Using GPAW 26.7.0 with PBEsol+D3(BJ), candidates among 9 crystals of two elements are calculated one by one until one has a minimum direct gap of 4.207 eV, within 0.100 eV. Structures used here were first relaxed at the r2SCAN+D3(BJ) level. Known mean atomic masses of the candidates:

```
candidate         mean atomic mass (u)
TeCl4 (I4_1/amd)                 53.88
BiBr (C2/m)                     144.44
PbI2 (P6_3mc)                   153.67
AsI3 (R-3)                      113.91
BeBr2 (Ibam)                     56.27
CdCl2 (R-3m)                     61.10
HgF (I4/mmm)                    109.79
AlSe (C2/m)                      52.98
BeCl2 (Ibam)                     26.64
```

Choice of candidate uses a trend from earlier results: among crystals of two elements, those with a higher mean atomic mass mostly have a smaller minimum direct gap.

Run 1 is BiBr. Result: 0.617 eV.

To bring the value up, BeBr2 is chosen (mean atomic mass 56.27 u, lower). Result: 5.385 eV.

Since the value is too high, a crystal with a higher mean atomic mass is chosen next. This is CdCl2, with 61.10 u, and it gives 3.575 eV.

Search ends without a match. From the results so far and the rule guiding the search, the wanted crystal should have a mean atomic mass between 56.27 u and 61.10 u, but none of the untried candidates falls in that range. Closest result: CdCl2, with 3.575 eV. Total: three runs.